## Search over pressure for the wanted density of Mg2Cd2TeS3 (Pmmm)

We want the pressure at which the density of Mg2Cd2TeS3 (Pmmm) comes to 4.964 g/cm³, give or take 0.020 g/cm³, and we are finding it with CHGNet 0.3.0 in the chgnet package. For now, the set of settings we can run is limited to 0, 2, 4 and 8 GPa.

The first run, at 0 GPa, gives 4.750 g/cm³.

Our current value is too low, and pressure raises the density. That tells us which side to search, so the next setting was 2 GPa, giving 4.868 g/cm³.

Drawing a straight line through the last two results puts the target near 3.6 GPa. We ran the closest available setting, 4 GPa, and got 4.975 g/cm³.

At 4 GPa we get 4.975 g/cm³, close enough to 4.964 g/cm³, and the search ends after three runs.

The table below lists every run described above, in the order in which it was done.

\begin{tabular}{lr}
\hline
pressure (GPa) & density (g/cm³) \\
\hline
0 & 4.750 \\
2 & 4.868 \\
4 & 4.975 \\
\hline
\end{tabular}